## Selecting among zinc-doped crystals by substitution energy

Calculations with r2SCAN in the unnamed plane-wave code are used to search 13 zinc-doped crystals for one with a substitution energy of 3.134 eV, within 0.200 eV. Only one candidate is calculated at a time.

Earlier calculations provide the distance to the site's neighbours for every candidate, as given in the following table.

| candidate | crystal structure | defect | mean distance to neighbours (Å) |
|---|---|---|---|
| Nb4Al3 | P6/mmm | Zn-doped, cell of 28 atoms | 2.806 |
| GaFe3 | Fm-3m | Zn-doped, cell of 32 atoms | 2.494 |
| LaCu2Si2 | I4/mmm | Zn-doped, cell of 25 atoms | 2.487 |
| Ga4InCu3O8 | Pmm2 | Zn-doped, cell of 32 atoms | 2.083 |
| Co2PdPtSi4 | Pm | Zn-doped, cell of 32 atoms | 2.580 |
| Sr2NbAlO6 | Fm-3m | Zn-doped, cell of 40 atoms | 1.986 |
| CdCu2SnTe2Se2 | Fmm2 | Zn-doped, cell of 32 atoms | 2.579 |
| SiN2 | Pa-3 | Zn-doped, cell of 48 atoms | 2.006 |
| GaSb | zinc blende | Zn-doped, cell of 32 atoms | 2.617 |
| CoSi2 | fluorite | Zn-doped, cell of 24 atoms | 2.446 |
| LiAuS | Fddd | Zn-doped, cell of 24 atoms | 2.382 |
| TaAl5Rh4 | P4/mmm | Zn-doped, cell of 40 atoms | 2.587 |
| CuAgHgSiSe4 | I-4 | Zn-doped, cell of 32 atoms | 2.549 |

Earlier results for zinc-doped crystals show that those with a larger distance to the site's neighbours mostly have a lower substitution energy. This is used to guide the choice of the next candidate.

Zn-doped GaFe3 is calculated first. The result is 0.433 eV. The value lies below the target. A candidate with a smaller distance to the site's neighbours is therefore needed, and Zn-doped SiN2, with 2.006 Å, is calculated, giving 5.584 eV. As the result is too high, Zn-doped LiAuS is taken next, its distance to the site's neighbours of 2.382 Å being larger. The calculation gives 3.033 eV. This crystal meets the target within the tolerance, and no further candidates are examined after three runs.